Which of 14 crystals that contain bismuth has a minimum direct gap of 0.39 eV, within 0.06 eV? We calculate minimum direct gap for one candidate at a time, at the LDA level with SIESTA. Prior to these calculations, the geometries were relaxed using r2SCAN+D3(BJ). The table below lists the known mean atomic mass of every candidate.

| candidate | mean atomic mass (u) |
|---|---|
| BiSbTe3 (P3m1) | 142.71 |
| BiSbS3 (C2/m) | 85.38 |
| In5BiSe9 (Cm) | 99.59 |
| SnBiPS6 (R3) | 61.22 |
| BiSbTe3 (P2_1/m) | 142.71 |
| In5BiS9 (Cm) | 71.44 |
| BiSbSe3 (C2/m) | 113.53 |
| GeSnBi4Se8 (Cm) | 118.50 |
| BiSbTe2S (R3m) | 123.60 |
| BiSBr (Pnma) | 106.98 |
| BiTeCl (P6_3mc) | 124.01 |
| Hg3Bi2S2Cl8 (C2/m) | 91.16 |
| AgBiP2Se6 (R-3) | 85.26 |
| Bi4Te3S3 (R3m) | 131.49 |

Guided by earlier results for crystals that contain bismuth, in which a higher mean atomic mass mostly accompanies a smaller minimum direct gap, the search picks candidates accordingly.

For GeSnBi4Se8, the first candidate, the calculated minimum direct gap is 0.25 eV. Since the value is too low, BiSbSe3 is tried next, having a lower mean atomic mass of 113.53 u. It yields 0.34 eV. Matching the target of 0.39 eV, this crystal is the one sought, found after two runs.